### Search over pressure for a chosen volume per atom of FeAs2 (Pnnm)

The task is to find the pressure at which FeAs2 (Pnnm) has a volume per atom of 14.738 Å³, to within 0.080 Å³. I use PET-OMAD-S in UPET for the runs. Runs are possible at 0, 5, 10 and 20 GPa, and at no settings outside this list.

At 5 GPa, the first calculation yields 14.293 Å³.

The value so far is too low. Since pressure lowers the volume per atom, I moved to 0 GPa, which gave 14.769 Å³.

The search is complete after two runs, as the result falls within the tolerance.